The search covers 16 crystals of space group P-3m1. Minimum direct gap is calculated successively with r2SCAN in VASP until a value within 0.100 eV of 3.910 eV is found.

The mean nearest-neighbour distance of each candidate is known from earlier calculations:

\begin{tabular}{lr}
\hline
candidate & mean nearest-neighbour distance (Å) \\
\hline
SnPb2Te2Se & 3.1450 \\
TiSiO4 & 1.6864 \\
CsCu3S2 & 2.3955 \\
Li2HfN2 & 2.0960 \\
BaMg2N2 & 2.3336 \\
CsMo2BiO8 & 1.9314 \\
Sr4Nb2O9 & 2.1238 \\
AlInCu2S4 & 2.2250 \\
Na2AgI3 & 3.1489 \\
Sr2CaBi2 & 3.3566 \\
MgBe2P2 & 2.2997 \\
BeAl2C2 & 2.0206 \\
Ca3HfTi2O9 & 2.0699 \\
CsAu3Te2 & 2.8417 \\
RbAgCl2 & 2.9264 \\
Ca2SiO4 & 1.8005 \\
\hline
\end{tabular}

The choice of the next candidate follows a trend seen in earlier results for crystals of space group P-3m1: a larger mean nearest-neighbour distance mostly comes with a smaller minimum direct gap. Candidate 1: BeAl2C2, result 3.428 eV. The result falls short of the target. The next choice, Ca2SiO4, has a smaller mean nearest-neighbour distance of 1.8005 Å and gives 4.963 eV. A straight line through the last two results puts the target at a mean nearest-neighbour distance of about 1.9515 Å. Of the candidates left, CsMo2BiO8 comes nearest, at 1.9314 Å, and it gives 3.937 eV. This crystal fits the search, which ends after three runs.